The goal is a minimum direct gap of 3.234 eV, to within 0.080 eV, among 9 sheets that contain iodine. Candidates are calculated one after another with r2SCAN in the unnamed plane-wave code. Previous calculations provide the mean nearest-neighbour distance for each candidate, shown in the table.

```
candidate  mean nearest-neighbour distance (Å)
CdI2                                    2.8165
HfTe2I2                                 2.8435
ZnI2                                    2.6314
MgI2                                    2.7504
MgCdI4                                  2.9559
ThTe2I2                                 3.0053
LaTe2I2                                 2.9695
YTe2I2                                  2.8752
ZrTe2I2                                 2.8579
```

In earlier results for sheets that contain iodine, mean nearest-neighbour distances and minimum direct gaps mostly move in opposite directions: a larger mean nearest-neighbour distance, a smaller minimum direct gap. The selection follows this trend.

The first candidate is HfTe2I2, with a minimum direct gap of 1.429 eV. Below the target. Next is ZnI2, whose mean nearest-neighbour distance is smaller at 2.6314 Å, with a result of 3.402 eV. The value exceeds the target, so the next candidate has a larger mean nearest-neighbour distance. MgI2, at 2.7504 Å, gives 4.500 eV. MgI2 gives a result further from the target than its mean nearest-neighbour distance would suggest. The mean nearest-neighbour distance is not all that counts, and the search goes on. Since that is too high, CdI2, with a larger mean nearest-neighbour distance of 2.8165 Å, is next. Result: 3.255 eV. It meets the target 3.234 eV, and the search ends with this crystal.